## Which of the crystals that contain molybdenum has the wanted density?

We look for a crystal among 11 crystals that contain molybdenum whose density is 6.423 g/cm³, within 0.200 g/cm³. The density is calculated with r2SCAN, using VASP, for one candidate after the other.

We already have the mean atomic mass for all candidates, as listed below.

| candidate | structure | mean atomic mass (u) |
|---|---|---|
| V2FeMo | Heusler | 63 |
| TaWMo2Si4Ge4 | Imm2 | 80 |
| TaW2Mo | Ama2 | 161 |
| NiPt4Mo2Si5 | Pm | 98 |
| TiAl3Co3Mo | R-3m | 50 |
| NbCo6Mo | P-6m2 | 68 |
| MoSiN2 | P4/mmm | 38 |
| HfMoN | I-4m2 | 96 |
| CrMoP2 | P-6m2 | 52 |
| Y5Mo2O12 | C2/m | 44 |
| NbMoO4 | C2/m | 42 |

Among crystals that contain molybdenum, earlier results suggest that the density is mostly higher when the mean atomic mass is higher. The search makes use of this trend. We begin with NbCo6Mo. Its density comes out as 9.874 g/cm³. Too high. The next choice is MoSiN2, with a lower mean atomic mass of 38 u, and it yields 6.375 g/cm³. That is close enough to 6.423 g/cm³, and the search among the crystals is complete.